# Share of Si replaced by As needed for a given lattice parameter b in NiSi (Pnma)

At which share of Si replaced by As does NiSi (Pnma) reach a lattice parameter b of 3.3500 Å, within 0.0030 Å? Runs with PBEsol in VASP 6.6.1 answer this. The available settings are 0, 6.25, 12.5 and 25 %, and no others can be run.

At 25 % the result is 3.4057 Å. Run one sat at the edge of the available settings and came out too high. With one side left to search, 6.25 % is next. Result: 3.3711 Å. Right direction, not far enough. Next run at 0 %: 3.3500 Å. This result is close enough to 3.3500 Å, and the search ends.